At which pressure does the maximum atomic spin moment of Ta2CoRu (P4/mmm) come to 1.076 μB? We accept results within 0.004 μB. The calculations use PBEsol in VASP 6.6.1. The runs are limited to 0, 4, 8 and 12 GPa.

At 0 GPa, the first run gives 1.137 μB. The search started at one end of the range, and the result was too high. That leaves only the settings on one side. I chose 4 GPa for the next run. The result was 1.107 μB. We draw a straight line through the last two results. It meets the target at about 8.1 GPa. So we run at 8 GPa, the closest available setting, and get 1.078 μB. This is within the tolerance, and the search is finished.